**A crystal with the wanted minimum direct gap among films with (11-20) faces that contain nitrogen**

Here is the search for a minimum direct gap of 2.512 eV, within 0.090 eV, among 13 films with (11-20) faces that contain nitrogen. Each candidate was calculated in turn with PBE in Quantum ESPRESSO 7.5. Earlier calculations already give the mean nearest-neighbour distance of every candidate, listed below.

```
candidate         crystal structure                     film  mean nearest-neighbour distance (Å)
ZnCdBrN(11-20)                  R3m                    5.2 Å                                2.107
ScAlInN3(11-20)                P3m1                    7.9 Å                                2.072
B2PN(11-20)                    P3m1                    7.2 Å                                1.628
Al2In2P3N(11-20)                  –    8 Å, N at the surface                                2.184
Ca2NF(11-20)                   R-3m                    3.5 Å                                2.206
AlB3N4(11-20)                  P3m1                    5.4 Å                                1.474
HfAlN2F(11-20)                P-6m2                    6.6 Å                                1.839
GaAlN2(11-20)                  P3m1                    9.5 Å                                1.877
AlBN2(11-20)                   P3m1                    7.2 Å                                1.597
AlN(11-20)                        –  11 Å, Al at the surface                                1.863
Sc2AlInN4(11-20)               P3m1                    5.2 Å                                1.980
Ga2PN(11-20)                   P3m1                    3.6 Å                                1.961
InN(11-20)                 wurtzite                    7.1 Å                                2.117
```

Earlier results for films with (11-20) faces that contain nitrogen show that those with a larger mean nearest-neighbour distance mostly have a smaller minimum direct gap, so I used that to guide the choice.

The first candidate was GaAlN2(11-20), and its minimum direct gap came out as 2.234 eV. The value was below the target. Going to a smaller mean nearest-neighbour distance meant HfAlN2F(11-20), at 1.839 Å, which gave 0.244 eV. The result for HfAlN2F(11-20) moved away from the target, against the rule of thumb, so the mean nearest-neighbour distance is clearly not all that counts. With the result too low, AlB3N4(11-20) came next because of its smaller mean nearest-neighbour distance (1.474 Å). It gave 2.594 eV. That puts it within the tolerance, so I stopped the search with this crystal.